Notes on biaxial strain in the (0001) plane and the target volume per atom of RhRu9 (P-6m2)

Question: at which biaxial strain in the (0001) plane does the volume per atom of RhRu9 (P-6m2) reach 14.58 Å³, within 0.05 Å³? Calculations with GFN1-xTB in tblite 0.8.0 are used to find out. Runs can be done only at -2.4, -1.2, 0, +1.2 and +2.4 %.

Run 1, at 0 %, yields 14.10 Å³. Stretching a crystal usually gives it more volume. With the value too low, that points to +2.4 % as the next setting. Result: 14.61 Å³.

This meets the target of 14.58 Å³. Search ends. Between the runs, the exact value of 14.58 Å³ would be hit at roughly +2.26 %.